### Finding the strain along [110] under uniaxial stress that gives HfSiO4 (F-43m) a chosen uniaxial stress

The task is to find the strain along [110] under uniaxial stress at which the uniaxial stress of HfSiO4 (F-43m) reaches −1.28 GPa, within 0.20 GPa. We answer this with r2SCAN calculations in the unnamed code. Calculations are available only at the following settings: -2.4, -1.2, +1.2 and +2.4 %.

Our first setting is −2.4 %. The result is −1.64 GPa. The current value is too low. Since more stretching needs more tensile stress, the next setting has to lie on the side that corrects this, which is −1.2 %. It gives −0.82 GPa. No available setting meets the tolerance. The neighbouring settings −2.4 % and −1.2 % bracket the target of −1.28 GPa, yet both miss it. Of these, −2.4 % comes closest with −1.64 GPa. Interpolating linearly between their results puts the target at about −1.9 %.